Sc2FeBiO6 (Cm): biaxial strain in the (001) plane required for a given volume per atom

The aim was to find the biaxial strain in the (001) plane at which the volume per atom of Sc2FeBiO6 (Cm) reached 18.305 Å³, within 0.050 Å³. This was determined by calculations with PET-OMat-S in UPET. Calculations could be carried out only at -2, -1, 0, +1 and +2 %.

A first calculation at 0 % yielded 17.975 Å³. The value so far was too low. Since stretching a crystal usually gives it more volume, the next run used +1 %, which gave 18.201 Å³. The change was in the right direction but too small. A run further along, at +2 %, gave 18.447 Å³. +1 % and +2 % were neighbouring settings, and the target of 18.305 Å³ lay between their results, but neither result was within the tolerance. The closer one came from +1 %, with 18.201 Å³. A straight line between the two results reached 18.305 Å³ at about +1.4 %.

The runs were entered in the following table in the order in which they were performed.

| strain (%) | volume per atom (Å³) |
|---|---|
| 0 | 17.975 |
| 1 | 18.201 |
| 2 | 18.447 |